Target defect formation energy in lanthanum interstitials

Which of 8 lanthanum interstitials has a defect formation energy of 3.13 eV, within 0.50 eV? We calculate the defect formation energy for one candidate at a time with MACE-MPA-0 in MACE. For each candidate, the maximum shift of a host atom is known from earlier calculations. The table shows these values.

\begin{tabular}{lrrr}
\hline
candidate & crystal structure & defect & max. shift of a host atom (Å) \\
\hline
NaLaNi4Si2 & P-6m2 & La interstitial, cell of 33 atoms & 3.973 \\
LaB6 & Pm-3m & La interstitial, cell of 29 atoms & 0.553 \\
LaYTa2O8 & P2 & La interstitial, cell of 25 atoms & 1.077 \\
LaCe2O3 & P-3m1 & La interstitial, cell of 25 atoms & 1.968 \\
CaLa2S4 & I-42d & La interstitial, cell of 29 atoms & 2.937 \\
LaSn3 & Cu3Au type & La interstitial, cell of 33 atoms & 0.591 \\
CaLaCu4Ge4 & C2/m & La interstitial, cell of 31 atoms & 4.260 \\
La2O3 & C2/m & La interstitial, −2.4\% biaxial strain in the (10-10) plane, cell of 31 atoms & 0.278 \\
\hline
\end{tabular}

Among lanthanum interstitials, a larger maximum shift of a host atom mostly goes with a lower defect formation energy. Earlier results show this, and the search uses it.

First we calculate the La interstitial in LaCe2O3. The defect formation energy is 6.98 eV.

Too high. We pick a candidate with a larger maximum shift of a host atom, the La interstitial in CaLa2S4 (2.937 Å). The result is 3.44 eV.

This is the crystal the search looked for.